For ZnS (P6_3mc), the strain along [0001] under uniaxial stress is adjusted until the mean nearest-neighbour distance comes to 2.3149 Å, within 0.0020 Å. The mean nearest-neighbour distance is calculated with PET-OMAD-S in UPET. Runs are available only at -4.5, -3, -1.5 and 0 %.

Starting at 0 %, the calculation gives 2.3194 Å.

So far the result is too high. Because stretching a crystal usually moves its atoms apart, the search moved to −3 %. That run gave 2.2964 Å.

The target lies between the results at −3 % and 0 %. The next run is at −1.5 %, between them. It gives 2.3078 Å.

The result for −1.5 % lies on one side of 2.3149 Å, and the result for 0 % lies on the other. No setting lies between −1.5 % and 0 %. Neither result is close enough. The nearer result belongs to 0 % and is 2.3194 Å. A linear estimate for the target setting is about −0.6 %.